**Screening crystals of four elements for a target minimum direct gap**

Among 10 crystals of four elements, one with a minimum direct gap of 1.05 eV, within 0.04 eV, is sought. Calculations with LDA in Elk are run one candidate at a time. The structures used here were relaxed with r2SCAN before these calculations were made.

The table below gives the mean atomic mass of each candidate, which is already known.

```
candidate   structure  mean atomic mass (u)
ScNbPb2O6      P4/mmm                 64.83
AlInSbP          Pmm2                 73.63
Mg2InAgS4       I-42m                 49.94
AlGa2As2P        P3m1                 57.87
AlInAsP          Pmm2                 61.92
MgZrTlIr        F-43m                128.03
Li5PS4Cl2        Amm2                 22.07
YAgTeS           Pmm2                 89.11
Al2Ga2As3P      P-4m2                 56.14
K2Na2I2O       I4/mmm                 56.28
```

Earlier results for crystals of four elements show a trend. Those with a higher mean atomic mass mostly have a smaller minimum direct gap. We use this to guide the choice.

The search begins with YAgTeS. Its minimum direct gap is 0.59 eV.

This is under the target. Next is AlInSbP, with a lower mean atomic mass of 73.63 u. The result is 0.16 eV.

AlInSbP does not follow the rule of thumb. Its result lies further from the target, which shows that the mean atomic mass is not all that counts. The search continues. Since the value is too low, we move to a lower mean atomic mass. The candidate is Mg2InAgS4 (49.94 u), which gives 1.52 eV.

The last two results, on a straight line, put the target near 58.13 u in mean atomic mass. The nearest remaining candidate, AlGa2As2P (57.87 u), gives 0.86 eV.

A linear estimate from the last two results gives a mean atomic mass of about 55.59 u. The closest remaining candidate is Al2Ga2As3P, at 56.14 u. It gives 1.06 eV.

The result is close enough to the target of 1.05 eV. This crystal is the answer, found after five runs.